The question is which pressure brings the volume per atom of W (bcc) to 15.70 Å³ within 0.02 Å³. I calculate this with EAM in LAMMPS 22 Jul 2025. The available settings are 0, 3, 6 and 9 GPa, and I have no runs between them.

I start at 0 GPa, which gives 15.85 Å³.

The last result was too high. Since pressure lowers the volume per atom, the target lies toward 6 GPa, and that run gave 15.56 Å³.

Drawing a straight line through the last two results, I expect the target at about 3.1 GPa. At 3 GPa, the nearest setting, I get 15.70 Å³.

This result is within the tolerance, which ends the search after three runs.